I want to find the biaxial strain in the (001) plane at which NbO2 (I4_1/a) has a volume per atom of 12.13 Å³, within 0.02 Å³. For this I use MACE-MPA-0 in MACE. Keep in mind that the only settings I am able to compute are -1.5, -0.75, 0, +0.75 and +1.5 %.

At 0 % I obtain 12.21 Å³. The current result is too high. I use the fact that stretching a crystal usually gives it more volume, so −0.75 % is the natural next step. It gives 12.12 Å³. The result lies within the tolerance of the target, so I am done after two runs. Interpolating between the runs, I would expect exactly 12.13 Å³ at about −0.667 %.